# Search over biaxial strain in the (001) plane for a target minimum direct gap of GeO2 (rutile)

At which biaxial strain in the (001) plane does the minimum direct gap of GeO2 (rutile) reach 1.018 eV, within 0.008 eV? Calculations with LDA in Elk answer this. The structures were relaxed with PBE before these calculations. Results can be obtained at 0, +0.75, +1.5 and +2.25 % only.

The search starts at 0 %. The result is 1.085 eV.

At the extreme setting of the first run, the value is too high. This leaves settings on one side only. The search moves to +1.5 %. It gives 0.996 eV.

The runs at 0 % and +1.5 % bracket the target. The next run is at +0.75 %, which lies between the two. It gives 1.036 eV.

The target 1.018 eV is bracketed by two neighbouring settings, +0.75 % and +1.5 %. Both results lie outside the tolerance. So no setting is found. The closest is +0.75 %, which gives 1.036 eV. Linear interpolation suggests about +1.09 %.

Each run above appears in the table below. The rows follow the order of the runs.

```
strain (%)	minimum direct gap (eV)
0	1.085
1.5	0.996
0.75	1.036
```